For YZn (CsCl type), the pressure is to be found at which the volume per atom equals 21.021 Å³ within 0.090 Å³. Runs are made with PBE in VASP. The available settings are restricted to 0, 2, 4 and 6 GPa.

A first calculation is made at 0 GPa, with the result 22.903 Å³. So far the value is too high. It is known that pressure lowers the volume per atom, and the search is therefore moved to 4 GPa, where 21.590 Å³ results.

A straight line through the last two runs reaches the target at about 5.7 GPa. The nearest available setting, 6 GPa, gives 21.048 Å³. Agreement with the target within the tolerance is reached, and the search is closed, three runs having been made.

A complete record of the runs, arranged in the order of execution, is given in the table below.

```
pressure (GPa)  volume per atom (Å³)
0                             22.903
4                             21.590
6                             21.048
```